The strain along [100] under uniaxial stress at which BaH2 (Pnma) has a minimum direct gap of 5.875 eV (tolerance 0.010 eV) is determined from a series of GLLB-SC calculations with GPAW. The calculations used structures previously relaxed with PBEsol. Calculations are available only at -2.4, -1.2, 0, +1.2 and +2.4 %.

An initial calculation at 0 % gives 5.990 eV. The result lies above the target. To find out which way the value moves, a run at -2.4 % is made, giving 5.874 eV. This satisfies the tolerance for the target value 5.875 eV, and the search ends after two runs. Interpolation between the runs puts the exact value of 5.875 eV at about -2.38 %.